### Determination of the biaxial strain in the (010) plane that sets the density of WAs2O7 (P2_1/c)

For WAs2O7 (P2_1/c), the biaxial strain in the (010) plane is varied until the density equals 5.337 g/cm³ within 0.006 g/cm³. Each run uses LDA in VASP. Only the settings 0, +0.8, +1.6 and +2.4 % are accessible to the calculations.

Starting point: 0 %, with a result of 5.444 g/cm³. The current value is too high. Since stretching a crystal usually lowers its density, the next run moves to +0.8 %, which gives 5.413 g/cm³. A straight line through the two latest results gives about +2.76 %. The nearest setting that can be used is +2.4 %. It gives 5.333 g/cm³. With this result inside the tolerance of the target, the search is complete.